Solution: choosing among crystals that contain tin by formation energy

Out of 10 crystals that contain tin, we want the one with a formation energy of 0.14 eV/atom, within 0.03 eV/atom. Calculations use PET-OMAD-S in UPET and treat one candidate at a time.

Earlier calculations give the mean nearest-neighbour distance of each candidate, as listed in the table below.

| candidate | mean nearest-neighbour distance (Å) |
|---|---|
| Al2Sn (P6_222) | 2.9553 |
| MgHgSnSe2S2 (C2) | 2.4785 |
| Si4Ge3SnC2 (Imm2) | 2.0921 |
| GeSnPb6 (P-42m) | 2.8463 |
| SiSn6C5 (Cm) | 2.0019 |
| SiSnPb2 (P3m1) | 2.7437 |
| Sn6Te3Se2S (C2/m) | 2.9746 |
| SnPb3Se4 (P4/mmm) | 3.0133 |
| InAgSn (P3m1) | 2.8718 |
| Si8GeSn (P1) | 2.3787 |

Previous results for crystals that contain tin indicate that the formation energy is mostly lower when the mean nearest-neighbour distance is larger. That helps us choose among the candidates. The first calculation, for SiSnPb2, gives 0.33 eV/atom. The value exceeds the target, so Al2Sn, with a larger mean nearest-neighbour distance of 2.9553 Å, comes next and gives 0.15 eV/atom. We have found the crystal we were looking for, after two runs.